Find, among 14 crystals that contain gallium, one with a volume per atom of 31.503 Å³ within 0.700 Å³. Each candidate is calculated in turn with PET-OMat-S in UPET. The candidates, with their known mean atomic mass:

```json
[
  {"candidate": "Ga2Cd4O7 (P6_3/mmc)", "mean atomic mass (u)": 53.93},
  {"candidate": "Al2Ga2Sb2AsP (Pm)", "mean atomic mass (u)": 67.85},
  {"candidate": "AlGa2In2As5 (R3m)", "mean atomic mass (u)": 77.07},
  {"candidate": "YSc2GaN4 (Imm2)", "mean atomic mass (u)": 38.07},
  {"candidate": "Ga2Tl2Te3Se (Cmmm)", "mean atomic mass (u)": 126.25},
  {"candidate": "CsRb3Ga4S8 (C2)", "mean atomic mass (u)": 57.79},
  {"candidate": "Al4GaInAs6 (C222)", "mean atomic mass (u)": 61.83},
  {"candidate": "Ga3InSbAs3 (Amm2)", "mean atomic mass (u)": 83.81},
  {"candidate": "GaAgSe2 (I-42d)", "mean atomic mass (u)": 83.88},
  {"candidate": "Ga3AlAs4 (R3m)", "mean atomic mass (u)": 66.98},
  {"candidate": "GaIn4As2P3 (R3m)", "mean atomic mass (u)": 77.18},
  {"candidate": "GaInP2 (P-4m2)", "mean atomic mass (u)": 61.62},
  {"candidate": "TaGaO4 (C2/m)", "mean atomic mass (u)": 52.44},
  {"candidate": "Al2Ga2SbN3 (P3m1)", "mean atomic mass (u)": 44.65}
]
```

Earlier results for crystals that contain gallium show that a higher mean atomic mass mostly goes with a larger volume per atom. This guides the choice.

The first candidate is Ga3AlAs4, with a volume per atom of 23.744 Å³. Too low, so the next pick has a higher mean atomic mass: GaAgSe2, 83.88 u, giving 25.794 Å³. The result is below the target, so we move to a higher mean atomic mass and take Ga2Tl2Te3Se, at 126.25 u. Result: 31.412 Å³. This is the one looked for. It agrees with 31.503 Å³ within the tolerance.